For HfTi3O8 (Immm), the biaxial strain in the (001) plane is sought that gives a minimum direct gap of 2.454 eV, with a tolerance of 0.010 eV. All runs use r2SCAN in GPAW. The available settings are limited to 0, +1.2, +2.4 and +3.6 %, and each run uses one of these.

At 0 % the first result is 2.521 eV.

The first run used an end setting of the range and its result was too high, so only settings on one side remain. The next is +2.4 %, which gives 2.389 eV.

The last two runs, joined by a straight line, place the target at about +1.2 %. At +1.2 %, the nearest setting available, the result is 2.457 eV.

That lies within the tolerance, and no further runs are needed.